Problem: determine the strain along [001] under uniaxial stress that gives AlGa3SbAs3 (Cm) a minimum direct gap of 0.38 eV ± 0.01 eV. Method: PBEsol, as run in VASP. The setting can take only the values -1.6, -0.8, 0, +0.8 and +1.6 %, and each run uses one of these.

Starting at 0 %, the calculation gives 0.34 eV. With the value below the target and no trend yet known, the next run is at -1.6 %. It yields 0.41 eV. A straight line through the last two runs reaches the target at about -0.91 %. The nearest available setting is -0.8 %, which gives 0.40 eV. The target of 0.38 eV falls between the results of two adjacent settings, -0.8 % and 0 %. Both miss the tolerance. The nearer result belongs to -0.8 % and is 0.40 eV. On a straight line between the two results, the target is reached at about -0.53 %.